Search for the strain along [100] under uniaxial stress that brings the minimum direct gap of Cd3TeSe2 (Cmc2_1) to 0.615 eV, within 0.006 eV, using PBE calculations in GPAW 26.7.0. Before these runs the structures were relaxed with a different method, PBEsol. The available settings are -3.6, -2.4, -1.2 and 0 %. No runs are possible between or beyond them.

The first calculation, at 0 %, comes out at 0.691 eV.

An end setting was used first and its value is too high. Only one side is left to search, and -1.2 % comes next, with 0.660 eV.

From a linear estimate the target lies at about -2.9 %. The run at -2.4 %, as near as is available, gives 0.615 eV.

Inside the tolerance, so search finished. Total: three runs.